Task: find the pressure at which the density of ZnPb2N2 (I4/mmm) reaches 9.7 g/cm³, within 0.1 g/cm³. We answer this with PET-OMAD-S calculations in UPET 0.3.1. Pick the setting from this list: 0, 2.5, 5 and 10 GPa. Other values cannot be run.

The search starts at 0 GPa, with a result of 9.3 g/cm³. The current value is too low. Because pressure raises the density, the next setting is 5 GPa. This run gives 10.1 g/cm³. A straight line through the last two points crosses the target near 2.5 GPa. The closest setting we can run is 2.5 GPa. It gives 9.7 g/cm³. We are close enough to 9.7 g/cm³ now, so we stop. In total we made three runs.

All runs are collected in the following table, in the order in which they were made.

```
pressure (GPa)  density (g/cm³)
0                           9.3
5                          10.1
2.5                         9.7
```